Adjusting the biaxial strain in the (0001) plane to obtain a target in-plane stress for Nb2TeSeS2 (R3m)

To locate the biaxial strain in the (0001) plane giving an in-plane stress of 3.2 GPa (within 0.3 GPa) for Nb2TeSeS2 (R3m), a series of PBE+D3(BJ) calculations was run in VASP. The grid of settings comprised -1.5, -0.75, +0.75 and +1.5 % only.

The first run, at -0.75 %, gave -1.6 GPa. The value obtained so far was too low. Since more stretching needs more tensile stress, the next run used +0.75 %, which gave 1.6 GPa. A linear estimate from the last two runs placed the target near +1.50 %, so the next run was made at +1.5 %, the closest available setting. It gave 3.0 GPa. This lay close enough to the target of 3.2 GPa, and the search stopped after three runs.